There are 9 crystals that contain molybdenum to choose from. The aim is a mean nearest-neighbour distance of 2.5042 Å, within 0.0200 Å. Candidates are calculated one after the other with LDA in SIESTA 5.4.2. The mean atomic mass of all candidates is already available. It is listed below.

```
candidate,mean atomic mass (u)
WMoTe4 (Cm),132
MoSnSe4 (P2/m),88
MoTeSe (Pnma),101
Mo4Te5S3 (Pm),93
MoTeS (R3m),85
Hf2NbMoC4 (Cmm2),74
WMoSn2S8 (Pmm2),64
HfW3Mo2N6 (P-3m1),84
Ta3Mo (P4/mmm),160
```

Within crystals that contain molybdenum, crystals with a higher mean atomic mass mostly show a larger mean nearest-neighbour distance. This comes from earlier results. It guides which candidate we try.

We start with WMoTe4. The calculation gives 2.7182 Å. The value is too high. We therefore choose a crystal with a lower mean atomic mass. That crystal is Mo4Te5S3, with 93 u. It gives 2.5225 Å. This is within the tolerance of the target. This crystal is the one we were looking for.